Using CP2K with PBE, we calculate the minimum direct gap of 13 crystals that contain selenium one by one until one comes to 1.401 eV, within 0.060 eV. Before these calculations, all structures were relaxed with a different method, PBEsol.

The table below lists the mean atomic mass of each candidate, which is already known:

| candidate | structure | mean atomic mass (u) |
|---|---|---|
| Mg4Zn4Se3S5 | R3m | 47.2 |
| Cs2Se3 | Cmc2_1 | 100.5 |
| Mg4Cd3Se3S4 | R3m | 57.1 |
| Cd4Te2SeS | Cm | 102.0 |
| NaLiY2Se4 | C2/m | 65.5 |
| NaY3TeSeS3 | P-6 | 65.8 |
| Ge4TeSeS2 | Cm | 70.2 |
| Cd2TeSe | Pmc2_1 | 107.8 |
| Zn8Cd2TeSeS8 | Pm | 60.5 |
| Mg3Sn3SeS5 | P3m1 | 55.7 |
| Mg6ZnSe7 | R-3m | 54.6 |
| MgSc2Se4 | spinel | 61.4 |
| Bi2Se2O | P4/nmm | 118.4 |

In earlier results for crystals that contain selenium, the mean atomic mass and the minimum direct gap mostly moved in opposite directions, with a higher mean atomic mass matching a smaller minimum direct gap. This informs which candidate comes next. Starting with Ge4TeSeS2, we obtain 0.245 eV. To raise the value, the next candidate has a lower mean atomic mass. This is Mg4Zn4Se3S5 at 47.2 u, giving 1.799 eV. A linear estimate from the last two results gives a mean atomic mass of about 53.1 u. The closest remaining candidate is Mg6ZnSe7, at 54.6 u, which yields 1.421 eV. With this, the crystal that was looked for is found.